Among 8 crystals of space group P4mm, which one reaches a density of states near the Fermi level of 0.194 states/eV per atom, within 0.010 states/eV per atom? We calculate the density of states near the Fermi level with optB88-vdW in VASP 6.6.1, candidate by candidate. Previous calculations already give one property for each candidate. That property is the volume per atom. The table shows it.

| candidate | volume per atom (Å³) |
|---|---|
| CuBiO2 | 14.556 |
| TiTaW2 | 16.614 |
| Sb4PI | 31.026 |
| TaW2Mo | 16.480 |
| WMoSi3Ge | 14.266 |
| NiRuSi2 | 12.695 |
| Ta3W3N4 | 11.824 |
| TaCuW2 | 15.635 |

We know something from earlier results. In crystals of space group P4mm, the density of states near the Fermi level is mostly higher when the volume per atom is larger. The search uses this. First candidate: WMoSi3Ge, with a density of states near the Fermi level of 0.114 states/eV per atom. We are below the target. We pick a crystal with a larger volume per atom. That is TaCuW2, with 15.635 Å³, and it gives 0.480 states/eV per atom. Drawing a straight line through the last two results gives about 14.565 Å³ for the volume per atom. Of those left, CuBiO2 (14.556 Å³) is nearest: 0.198 states/eV per atom. This crystal is the one sought. The search took three runs.